**Selecting a crystal with a target mean nearest-neighbour distance from crystals that contain aluminium**

To identify a crystal with a mean nearest-neighbour distance of 2.539 Å (tolerance 0.030 Å) among 14 crystals that contain aluminium, PBEsol calculations were run in VASP for one candidate at a time. The search was guided by the known mean atomic mass of each candidate, given in the table below.

| candidate | structure | mean atomic mass (u) |
|---|---|---|
| Al2O3 | Cmcm | 20.39 |
| AlMoB3 | Cm | 31.07 |
| Lu2Y3AlO9 | P31m | 52.51 |
| Al2Ga3As3P2 | Cm | 54.98 |
| Al2MoO6 | P-31m | 27.32 |
| Al2Ga5InAs8 | Pm | 69.80 |
| AlCuPd2 | P4/mmm | 75.84 |
| La2MnAlO6 | C2/m | 45.57 |
| AlGa5N6 | P3m1 | 38.30 |
| Al2Mo | P4/mmm | 49.97 |
| Al2CuRu3 | P-3m1 | 70.12 |
| Mg4Al3In | R-3m | 36.62 |
| Hf3NbAlSi3 | Pm | 92.45 |
| Al2GaSb3 | I-4m2 | 81.49 |

Earlier results for crystals that contain aluminium had shown a tendency for those with a higher mean atomic mass to have a larger mean nearest-neighbour distance as well, and the search made use of this. Starting with Al2MoO6, we obtained 1.900 Å. The result was too low, so a crystal with a higher mean atomic mass was chosen next: Al2Ga5InAs8, with a mean atomic mass of 69.80 u. It gave 2.461 Å. A straight line through the last two results placed the target at a mean atomic mass of about 75.71 u. Of the remaining candidates, AlCuPd2 came closest (75.84 u) and gave 2.619 Å. According to a linear estimate, the target corresponded to a mean atomic mass of about 72.78 u. The next candidate was Al2CuRu3 (70.12 u), which gave 2.542 Å. With this result, the crystal that was looked for had been found.